A crystal with the wanted volume per atom among crystals of space group P3m1

Goal: among 13 crystals of space group P3m1, find one with a volume per atom of 16.9 Å³ (tolerance 0.7 Å³). Each candidate is calculated separately in CP2K at the rev-vdW-DF2 level.

The mean atomic mass, already known, is listed for each candidate:

```
candidate,mean atomic mass (u)
K2Pb2SbP,107.6
SrAlSiH,35.9
GaB5As3P3,36.8
ZrSn2Se3S3,73.5
Si3GeSnC3,39.0
AlGaAsN,46.4
Nb3ReSe4S4,75.8
Cd2SO,68.2
TiSnTe4,112.8
HfTaCN,96.4
ReW3Se6S2,106.3
Si4GeSn2C5,40.2
Ag2PbSbI,134.3
```

Earlier results for crystals of space group P3m1 show that those with a higher mean atomic mass mostly have a larger volume per atom. This guides the choice.

The first calculation, for Si3GeSnC3, gives 14.5 Å³.

To bring the value up, AlGaAsN is chosen (mean atomic mass 46.4 u, higher). Result: 17.1 Å³.

Match found. The search ends with this crystal.